## Selecting from crystals of space group C2/m by effective hole mass

The question is which of 10 crystals of space group C2/m has an effective hole mass of 0.50 mₑ, within 0.02 mₑ. The effective hole mass is calculated for one candidate at a time with PBE in the unnamed plane-wave code.

The band gap of each candidate is known from earlier calculations and is listed below.

| candidate | band gap (eV) |
|---|---|
| KTi2BiO6 | 2.573 |
| Sc2Al3GaN6 | 1.736 |
| TlAu7O4 | 0.672 |
| KHf2BiO6 | 3.051 |
| TiZnO3 | 1.978 |
| ZrZnO3 | 3.281 |
| Sc3In2N5 | 1.600 |
| RbKLa2S4 | 2.685 |
| LaLuSc2Al4O12 | 3.735 |
| KZr2BiO6 | 3.018 |

The choice of the next candidate is guided by earlier results for crystals of space group C2/m, in which a larger band gap is mostly accompanied by a larger effective hole mass.

1. The search starts with TiZnO3, for which the calculation gives 0.84 mₑ.
2. The result lies above the target. Moving to a smaller band gap, the next candidate is TlAu7O4 (0.672 eV), which gives 0.42 mₑ.
3. To bring the result up, a candidate with a larger band gap is needed. The next calculation is for Sc3In2N5, with a band gap of 1.600 eV, and gives 0.45 mₑ.
4. This is below the target, so a crystal with a larger band gap is taken next. The choice is Sc2Al3GaN6, whose band gap is 1.736 eV, and it gives 0.50 mₑ.

This crystal is therefore the one sought, and the search ends here.